Task: pick out, from 14 crystals of space group P4/mmm, one with a maximum zone-centre phonon frequency without LO shift of 253 cm⁻¹ (within 20 cm⁻¹). The maximum zone-centre phonon frequency without LO shift comes from PET-MAD-S 1.6 runs in UPET, one crystal per run.

From earlier calculations we have the mean nearest-neighbour distance of all candidates. The table lists them.

```
candidate   mean nearest-neighbour distance (Å)
Al2CuIr                                  2.5800
NaPb                                     3.3866
ZrTiN2                                   2.2220
Tl2IBr                                   3.5536
HfWO4                                    2.1426
NaSnIBr2                                 3.1517
Zr3TiN4                                  2.2041
Ca2SnPCl3                                2.8025
Cd3PtTeSe3                               2.8157
TiAl2Cu                                  2.6204
Rb2CuBiCl6                               2.7401
AlPbS2F                                  2.3312
IrWO6                                    1.8820
NbAl6W                                   2.6934
```

Earlier work on crystals of space group P4/mmm helps here. In those crystals, the maximum zone-centre phonon frequency without LO shift mostly falls as the mean nearest-neighbour distance rises. So we pick candidates accordingly.

We begin with TiAl2Cu. It gives 296 cm⁻¹. The result is above the target. We move to NbAl6W, with a larger mean nearest-neighbour distance of 2.6934 Å. Its result is 375 cm⁻¹. Against the rule of thumb, NbAl6W takes us further from the target. The mean nearest-neighbour distance is clearly not the only factor. We keep going. A larger mean nearest-neighbour distance should bring the value down. So we try Cd3PtTeSe3, at 2.8157 Å. The result is 175 cm⁻¹. Drawing a straight line through the last two results suggests a mean nearest-neighbour distance of about 2.7680 Å. Next is Rb2CuBiCl6, which comes nearest with 2.7401 Å. It returns 237 cm⁻¹. So this crystal is the one sought. We stop here.